Which share of P replaced by C brings the density of TaP (WC type) to 12.830 g/cm³ within 0.100 g/cm³? Runs with PET-OMAD-S in UPET 0.3.1 answer this. Calculations exist for 0, 33.3, 66.7 and 100 % and for no other settings.

The first run, at 100 %, gives 14.157 g/cm³.

The first run used an end setting and gave a value that was too high. Only settings on one side remain. The next is 66.7 %, which gives 12.885 g/cm³. The result meets the tolerance. We stop here.